In this exercise, the mean nearest-neighbour distance of 12 crystals of space group I-4m2 is calculated one at a time with PBEsol in VASP 6.6.1 until one comes within 0.0400 Å of 3.0285 Å. For every candidate, the mean atomic mass is already available:

```
candidate  mean atomic mass (u)
NbCoNiSi2                    53
GeBiAsTe4                   124
SrMnNiAs2                    70
W2Ge3C5                      65
TaFeO4                       50
ErMnCoSi2                    67
GeBi2Te4                    143
B3AsP2                       28
TaAl2Cu                      75
YAl2InN4                     39
AlIn6As7                     89
Li2MgZrO4                    24
```

In earlier results for crystals of space group I-4m2, crystals with a higher mean atomic mass mostly show a larger mean nearest-neighbour distance. That is the rule used here to select candidates.

We start with W2Ge3C5. Its mean nearest-neighbour distance comes out as 1.9853 Å.

Too low. A higher mean atomic mass is needed, so GeBi2Te4 (143 u) is next, giving 3.0018 Å.

Since the result lies within the tolerance, the search is over and this crystal is the one sought.